Goal: a minimum direct gap of 2.077 eV, within 0.100 eV, among 10 films with (110) faces that contain oxygen. Candidates are run singly with PBE in VASP 6.6.1.

The candidates and their mean nearest-neighbour distances, from earlier calculations:

```
candidate,crystal structure,film,mean nearest-neighbour distance (Å)
BaO(110),rock salt,9.9 Å,2.646
TaAlO4(110),I4_1md,9.2 Å,1.881
Cd2Sn3O8(110),C2/m,10.9 Å,2.083
ZrSiO4(110),I4_1/amd,9.4 Å,1.730
TiSnO4(110),I4_1md,9.5 Å,1.918
ZnO(110),zinc blende,8.2 Å,1.947
CaSO4(110),F-43m,9.1 Å,1.592
ZnBeO2(110),I-42d,7.6 Å,1.692
Mg2ZnCdO4(110),P4mm,11.1 Å,2.107
In2Ge2O7(110),C2/m,5.3 Å,1.844
```

For films with (110) faces that contain oxygen, earlier results link a larger mean nearest-neighbour distance to a smaller minimum direct gap in most cases. This trend guides which candidate comes next.

First run: Cd2Sn3O8(110), giving 0.975 eV. The result is below target. Next is ZrSiO4(110), with a smaller mean nearest-neighbour distance of 1.730 Å, giving 4.323 eV. A straight line through the last two results puts the target at a mean nearest-neighbour distance of about 1.967 Å. Closest among those left is ZnO(110) (1.947 Å), which gives 1.234 eV. Linear estimate: mean nearest-neighbour distance near 1.888 Å. The nearest remaining candidate, TaAlO4(110) at 1.881 Å, gives 3.019 eV. Estimating linearly, the target corresponds to a mean nearest-neighbour distance of about 1.916 Å. TiSnO4(110), at 1.918 Å, is run next and gives 2.277 eV. The results and the guiding rule place the required mean nearest-neighbour distance between 1.918 Å and 1.947 Å, for a target of 2.077 eV. No remaining candidate has a mean nearest-neighbour distance in that range, so the search ends here. The nearest value obtained was 2.277 eV, for TiSnO4(110).